## Finding a target ionisation energy among films that contain indium

Here we search 12 films that contain indium for an ionisation energy of 6.314 eV, allowing 0.050 eV. The calculations use PBE in VASP 6.6.1 and treat one candidate at a time. The table below summarizes the band gap of each candidate, taken from earlier calculations.

| candidate | crystal structure | film | band gap (eV) |
|---|---|---|---|
| GaInS3(010) | Cm | 7.7 Å | 1.929 |
| MgAlInO4(11-20) | R3m | 5.0 Å | 1.625 |
| La2YSc2InN6(010) | – | 7 Å, La at the surface | 0.384 |
| In2Te2S(010) | Cm | 4.3 Å | 1.611 |
| AlIn2AsP2(11-20) | P3m1 | 10.4 Å | 1.119 |
| GaIn2N3(100) | I-4m2 | 6.9 Å | 0.629 |
| In2Se3(110) | Imm2 | 11.6 Å | 1.250 |
| AlInSbN3(100) | – | 10 Å, Sb at the surface | 1.854 |
| AlGaIn2Sb4(11-20) | R3m | 6.8 Å | 0.229 |
| InAlSb2(11-20) | R3m | 6.8 Å | 0.190 |
| Ga3In2As5(100) | Imm2 | 8.4 Å | 0.949 |
| InTe(100) | I4/mcm | 4.3 Å | 0.623 |

Earlier results for films that contain indium show that those with a larger band gap mostly have a higher ionisation energy. We use this to guide the choice of candidates.

The calculation for InTe(100) comes first and gives 4.968 eV. That lies below the target, so we look for a larger band gap. The choice is In2Se3(110), whose band gap is 1.250 eV, and the result is 6.000 eV. A linear estimate gives a band gap of about 1.441 eV. Among the remaining candidates, In2Te2S(010) comes closest at 1.611 eV. It gives 5.392 eV. With In2Te2S(010), the value moved away from the target rather than towards it. The band gap alone does not settle the question, so the search continues. We are below the target, and a crystal with a larger band gap comes next: GaInS3(010), at 1.929 eV. Its result is 6.317 eV. With this, the target of 6.314 eV is met, and the search among the crystals ends.